### Finding the share of Sb replaced by Ge at which AlGa2InSb4 (Pmm2) reaches a target lattice parameter a

The lattice parameter a of AlGa2InSb4 (Pmm2) should come to 4.361 Å, within 0.008 Å. Calculations in the unnamed plane-wave code with r2SCAN show at which share of Sb replaced by Ge this happens. Runs are possible only at 0, 6.25, 12.5 and 25 %.

A run at 0 % opens the search with 4.416 Å. The opening run takes an extreme setting. Its value comes out too high, so only the settings on one side stay in play. Next is 6.25 %, which gives 4.397 Å. The last two runs, joined by a straight line, point to about 18.1 %. The next run, at 12.5 %, the nearest available setting, gives 4.359 Å. The result is close enough to the target of 4.361 Å. The search stops here.